We want to find, among 12 crystals of three elements, a crystal whose effective hole mass is 0.702 mₑ, allowing 0.090 mₑ. The effective hole mass is calculated for one candidate after another with PBE+D4 in CP2K 2026.2.

Before choosing, we list the minimum direct gap of each candidate, which earlier calculations have already provided.

| candidate | structure | minimum direct gap (eV) |
|---|---|---|
| Ga2SiO5 | Pnma | 3.293 |
| KBiO2 | R-3m | 1.707 |
| ZnSiN2 | R3m | 0.917 |
| Al2SeS | P-6m2 | 2.301 |
| Al3SbAs2 | Cm | 0.775 |
| Mg5ZnS6 | Cmmm | 1.677 |
| Zn3CdO4 | Amm2 | 0.367 |
| Li4SeS | R-3m | 3.616 |
| Al2SiO5 | Pnma | 5.313 |
| Al2SeS | R3m | 2.315 |
| ZnHgS2 | P-4m2 | 0.516 |
| La2Se2S | P-6m2 | 1.424 |

Among crystals of three elements, a larger minimum direct gap has mostly gone with a larger effective hole mass in earlier results. We use this to decide which candidate to try.

The search begins with Al2SiO5, whose effective hole mass turns out to be 2.443 mₑ. Too high. The next candidate, Li4SeS, has a smaller minimum direct gap of 3.616 eV and gives 0.625 mₑ. With this crystal the target of 0.702 mₑ is met, and the search ends after two runs.